### Search for a specific transverse speed of sound among crystals of three elements

Among 15 crystals of three elements, I looked for one with a transverse speed of sound of 2.180 km/s (within 0.070 km/s), calculating candidates one by one with SevenNet-0 in SevenNet.

Below, the candidates are listed with their mean atomic mass, known in advance.

```
candidate         mean atomic mass (u)
Sc2Os2O7 (Fd-3m)                  52.9
Zr2TeN (P4/mmm)                   81.0
CoNiRh (P3m1)                     73.5
Sc3In2N5 (C2/m)                   43.5
GeCO4 (P2)                        24.8
SiGeO4 (P2_1)                     27.5
ScNiGe (P-62m)                    58.8
Ti4TeO3 (P-6m2)                   45.9
Co3Ni3Pd (R3m)                    65.6
RuWO4 (I4_1md)                    58.2
LiNbS2 (P3m1)                     41.0
TiAl2Cu (P4/mmm)                  41.3
Al5As3P2 (R3m)                    42.2
Hf5As5O2 (C2/m)                  108.3
Ca6ZrO8 (Fm-3m)                   30.6
```

Earlier results for crystals of three elements show that those with a higher mean atomic mass mostly have a lower transverse speed of sound, and this is used to guide the choice of candidates. For the first candidate, Sc2Os2O7, the transverse speed of sound comes out as 3.019 km/s. The value is too high. Moving to a higher mean atomic mass, the next candidate was Zr2TeN, with 81.0 u, and it gave 2.932 km/s. Since the result is above the target, I chose a crystal with a higher mean atomic mass, namely Hf5As5O2 (108.3 u), which gave 1.575 km/s. After three runs, the search has not found a suitable crystal. The results and the guiding rule place the wanted mean atomic mass between 81.0 u and 108.3 u, yet no candidate left to try lies in that interval. The nearest value came from Hf5As5O2, with 1.575 km/s.